At which biaxial strain in the (010) plane does the mean nearest-neighbour distance of Al5In3Sb8 (Cm) reach 2.7271 Å, within 0.0020 Å? This is determined by calculations with PBEsol in the unnamed plane-wave code. No settings other than 0, +1, +2 and +3 % were considered in the calculations.

The value obtained in the first run, at 0 %, is 2.6888 Å. The next run used +1 %, which gave 2.7027 Å. This setting was chosen on the side indicated by physics, since stretching a crystal usually moves its atoms apart and the preceding value was too low. The target is estimated at about +2.8 % by a straight line through the two latest runs. The nearest setting that can be used is +3 %, and it gives 2.7268 Å. The deviation from the target is within the tolerance. The search was therefore closed.